Screening crystals that contain silicon for a chosen density

Among 8 crystals that contain silicon, we are looking for one with a density of 3.8 g/cm³, within 0.2 g/cm³. We compute the density for one crystal after another, using SevenNet-l3i5 in SevenNet 0.13.0.

To guide the choice we have the mean atomic mass for all candidates, as listed here.

| candidate | mean atomic mass (u) |
|---|---|
| HfSiSn2O8 (P2/m) | 47.67 |
| SnGeSiC (Pmn2_1) | 57.86 |
| Co4SiGe (P2_1/m) | 56.07 |
| PtIrSi (half-Heusler) | 138.46 |
| ZrSiO4 (P2) | 30.55 |
| Si4Ge3C (P-43m) | 42.78 |
| ZrHfSiC (R3m) | 77.45 |
| MgCo6Si4Ge2 (P3m1) | 48.88 |

Earlier results give a useful rule for crystals that contain silicon: where the mean atomic mass is higher, the density is mostly higher as well. We let this guide the choice. We begin with MgCo6Si4Ge2. The calculation gives 6.5 g/cm³. The result exceeds the target. The next choice, ZrSiO4, has a lower mean atomic mass of 30.55 u and gives 2.6 g/cm³. A straight line through the two latest results crosses the target at a mean atomic mass of about 36.19 u. So we pick Si4Ge3C, with 42.78 u, and get 3.8 g/cm³. That settles it: this is the crystal we were looking for, found after three runs.